We ask which of 12 crystals of four elements has a mean nearest-neighbour distance of 2.2270 Å, within 0.0200 Å. We compute the mean nearest-neighbour distance for one candidate at a time with HSE06 in VASP 6.6.1.

The table below lists the known mean atomic mass of each candidate.

```
candidate	structure	mean atomic mass (u)
MgCu2GeSe4	I-4	67.49
Ca2ScTaO6	Fm-3m	40.21
MgPb2SeS2	I4/mmm	96.97
MgSnSbP	I2_12_12_1	73.94
Mg2GaAuS4	I-42m	55.44
Sc2GaInN4	P2/m	41.31
Cu2HgSnTe4	Ama2	119.60
CoAg2SiTe4	I-4	101.64
MgZnPbSe3	P3m1	88.97
LaYSi2O7	C2/m	36.00
InAgTeSe	Cc	107.32
CdAg2GeTe4	I-42m	113.90
```

Among crystals of four elements, those with a higher mean atomic mass mostly have a larger mean nearest-neighbour distance, according to earlier results. The search uses this trend.

We start with Cu2HgSnTe4, which gives 2.6561 Å. The value lies above the target, so we move to a lower mean atomic mass. MgSnSbP has 73.94 u and gives 2.6207 Å. This exceeds the target. The next candidate has a lower mean atomic mass. We choose LaYSi2O7, with 36.00 u, which yields 1.7513 Å. By a linear estimate, the target corresponds to a mean atomic mass of about 56.76 u. Mg2GaAuS4, at 55.44 u, is the nearest remaining choice. It yields 2.3554 Å. A straight line through the last two results puts the target at a mean atomic mass of about 51.31 u. Among the remaining candidates, Sc2GaInN4 comes nearest, at 41.31 u. It gives 2.2165 Å. The target, 2.2270 Å, is thus met by this crystal. In total the search took five runs.